At which pressure does the density of IrO2 (rutile) come to 13.41 g/cm³, within 0.10 g/cm³? This is answered by PBE calculations carried out in the unnamed code. Only -2, -1, 0, 1.8, 4.2, 7.5, 9, 18, 30, 45 and 60 GPa are supported as settings for new runs.

At 0 GPa, a value of 11.42 g/cm³ is obtained.

It is known that pressure raises the density. With the current value too low, 9 GPa was therefore chosen next, and 11.78 g/cm³ was obtained.

The linear estimate based on the last two runs is 49.8 GPa. Taking the nearest available setting, 45 GPa, yields 12.97 g/cm³.

From a straight line through the last two results, the target is expected at about 58.3 GPa. The run at 60 GPa, the nearest possible, gives 13.38 g/cm³.

With this, 13.41 g/cm³ is matched within the tolerance after four runs, and the search is closed.